Here the question is which of 11 point defects in crystals that contain antimony has a substitution energy of 1.10 eV, within 0.06 eV. To answer it, I calculate the substitution energy with PET-OMAD-S+D3(BJ) in UPET, one crystal at a time.

Earlier calculations give the distance to the site's neighbours of each candidate, listed in the table below.

| candidate | crystal structure | defect | mean distance to neighbours (Å) |
|---|---|---|---|
| Sb2Te2Se | C2/m | Cl-doped, cell of 30 atoms | 3.11 |
| Sb2Te2S | P3m1 | P-doped, cell of 45 atoms | 2.68 |
| Al4Sb2AsP | P-42m | Cd-doped, cell of 32 atoms | 2.64 |
| Al5GaSb6 | P3m1 | Si-doped, cell of 36 atoms | 2.59 |
| BiSbTe2Se | R3m | Pb-doped, cell of 35 atoms | 3.05 |
| Al5In2Sb6As | Cm | Pb-doped, cell of 28 atoms | 2.87 |
| Al2Ga3SbAs4 | R3m | Si-doped, cell of 30 atoms | 2.38 |
| Bi2Sb2Se3S3 | R3m | Cl-doped, cell of 30 atoms | 3.05 |
| Sb4Te3Se3 | P-1 | Bi-doped, cell of 30 atoms | 3.04 |
| In2SbP | P-4m2 | Sn-doped, cell of 32 atoms | 2.73 |
| BiSb5Te6 | P3m1 | Sn-doped, cell of 36 atoms | 3.05 |

For point defects in crystals that contain antimony, earlier results suggest that the substitution energy is mostly lower where the distance to the site's neighbours is larger. I let this guide the search.

I begin the search with Cl-doped Sb2Te2Se and obtain a substitution energy of −0.65 eV.

That is too low, so I turn to a crystal with a smaller distance to the site's neighbours: Si-doped Al5GaSb6, whose distance to the site's neighbours is 2.59 Å. It gives 0.68 eV.

A straight line through the last two results puts the target at a distance to the site's neighbours of about 2.43 Å. Of the crystals left, Si-doped Al2Ga3SbAs4 comes nearest, with 2.38 Å, and it gives 1.11 eV.

With this crystal I have found the one with 1.10 eV, after three runs in all.